Calculations in VASP 6.6.1 with PBE are used here. They should find the share of S replaced by Te at which LaSO (Cmce) reaches a formation energy of -2.5405 eV/atom, within 0.0100 eV/atom. The choice of settings is fixed. Calculations can be done at 0, 25, 50, 75 and 100 %, and at no other values.

The search begins at 100 %, with a result of -2.4001 eV/atom. Because the first run sat at the end of the range and came out too high, only one side can be searched. 50 % is tried next. It yields -2.5336 eV/atom. This is within the tolerance. The search ends.